Finding the pressure that gives NbO2 (I4_1/a) a set maximum zone-centre phonon frequency without LO shift

Target: a maximum zone-centre phonon frequency without LO shift of 778.2 cm⁻¹ for NbO2 (I4_1/a), within 2.0 cm⁻¹. Calculations with PET-MAD-S 1.6 in UPET 0.3.1 search over pressure. Only the settings 0, 1.5, 3 and 6 GPa are available for runs.

Run one: 0 GPa, with 736.0 cm⁻¹. The first run sat at the edge of the settings and fell short. Only one side is left to try. 1.5 GPa comes next and yields 746.0 cm⁻¹.

A linear estimate from the last two runs puts the target near 6.3 GPa. The closest setting, 6 GPa, yields 777.8 cm⁻¹. That meets the target of 778.2 cm⁻¹ within tolerance. The search stops here, after three runs.